# Matching a wanted c-axis product of resistivity and mean free path within crystals of space group P3m1 that contain antimony

Among 9 crystals of space group P3m1 that contain antimony, we are looking for a c-axis product of resistivity and mean free path of 14.7 ×10⁻¹⁶ Ω m², within 0.4 ×10⁻¹⁶ Ω m², calculating one candidate after another with r2SCAN in the unnamed plane-wave code.

We already have the volume per atom for all candidates from earlier work, as follows.

```
candidate  volume per atom (Å³)
InAgAu2Sb                  22.5
Ag2AuSb                    20.0
AgPdSnSb                   22.1
InAu2SnSb                  24.5
Ga2SbAsN2                  17.2
CuPdSnSb                   19.6
InAu2PdSb                  21.7
AuPdSnSb                   21.8
CuPd2Sb                    17.0
```

For crystals of space group P3m1 that contain antimony, past results suggest that a smaller c-axis product of resistivity and mean free path usually comes with a larger volume per atom. We pick candidates with that in mind.

We began with InAu2PdSb, whose c-axis product of resistivity and mean free path comes out at 17.5 ×10⁻¹⁶ Ω m². That is too high, so we moved to a crystal with a larger volume per atom: AgPdSnSb, at 22.1 Å³. It gives 16.8 ×10⁻¹⁶ Ω m². The value is too high, so we went for InAgAu2Sb, which has a larger volume per atom of 22.5 Å³. It gives 14.6 ×10⁻¹⁶ Ω m². That matches the target of 14.7 ×10⁻¹⁶ Ω m², so this crystal is our answer and the search is done.